**Which thickness of a film with (100) faces brings the ionisation energy of CuAsS (Pnma) to its target value**

Using r2SCAN in VASP, we searched for the thickness of a film with (100) faces that brings the ionisation energy of CuAsS (Pnma) to 4.44 eV, with a tolerance of 0.01 eV. Our runs are restricted to 5.6, 11.3, 16.9 and 22.5 Å, which means any answer must come from among these points.

We began at 5.6 Å and obtained 4.62 eV. After the first run, made at an extreme of the range, came out too high, the direction of the search was fixed, and the following run at 16.9 Å produced 4.39 eV.

Since the results at 5.6 Å and 16.9 Å bracket the target, the next run was placed at 11.3 Å, in between, and gave 4.44 eV. That is close enough to the target of 4.44 eV, and no further runs were needed.